# Search over biaxial strain in the (001) plane for a target band gap of AlGa5P6 (Cm)

I wanted to find the biaxial strain in the (001) plane at which the band gap of AlGa5P6 (Cm) reaches 1.17 eV, within 0.03 eV, using PBEsol calculations in CP2K 2026.2. Only the settings 0, +1.5, +3 and +4.5 % are open to me for calculations.

I started at +3 % and obtained 0.98 eV. With the value too low and only one run done, I chose +1.5 % as a probe. It gave 1.18 eV. The result lies within the tolerance of the target, so no further runs are needed. I estimate by interpolation that exactly 1.17 eV is reached at about +1.58 %.